We look for a crystal with an effective hole mass of 0.815 mₑ, allowing 0.060 mₑ. There are 13 candidates, all crystals that contain hafnium. The calculations use PBEsol in VASP 6.6.1, one candidate at a time.

We already have the band gap of each candidate from earlier calculations. They are listed below.

| candidate | band gap (eV) |
|---|---|
| ZrHfO4 (Pmmm) | 3.53 |
| MgHfAs2 (I-42d) | 1.12 |
| ZrHf2GeO8 (P2/m) | 2.58 |
| Zr5HfN6O3 (Cm) | 1.66 |
| HfCu2HgS4 (I-42m) | 0.62 |
| HfTi3Ni4Sn4 (P-43m) | 0.43 |
| HfSi2Ge3Sn2O16 (Pmm2) | 1.78 |
| HfSn3O8 (Immm) | 1.67 |
| ZrHfGe2O8 (I-4m2) | 4.23 |
| Hf3SnO8 (P4/mmm) | 1.71 |
| SrHfO3 (I4/mcm) | 4.07 |
| HfSnS4 (P2_1) | 0.78 |
| Zr2HfTiO8 (Cmm2) | 2.59 |

The rule for crystals that contain hafnium is simple. A larger band gap mostly comes with a larger effective hole mass. So band gap guides the search. Start with HfSn3O8. The result is 1.561 mₑ. Above the target. The next candidate, HfTi3Ni4Sn4, has a smaller band gap of 0.43 eV. It gives 0.841 mₑ. This crystal matches the target. The search ends.